**The biaxial strain in its plane that gives Al5Ga3Te4Se4 (single layer) a chosen film height**

Runs with PET-OMat-S in UPET determine the biaxial strain in its plane at which Al5Ga3Te4Se4 (single layer) has a film height of 4.908 Å, within 0.006 Å. Only the settings -1.6, -0.8, 0, +0.8 and +1.6 % are available for this search.

Starting at -0.8 %, the calculation gives 5.002 Å.

This is above the target. One run does not show which way to move, so a second run follows at 0 %. It gives 4.973 Å.

A straight line through the two latest results meets the target near +1.79 %. The closest available setting is +1.6 %, which gives 4.911 Å.

With this result inside the tolerance, the search concludes after three runs.

For reference, the table lists each run in the order in which it was performed.

```json
[
  {"strain (%)": -0.8, "height (Å)": 5.002},
  {"strain (%)": 0, "height (Å)": 4.973},
  {"strain (%)": 1.6, "height (Å)": 4.911}
]
```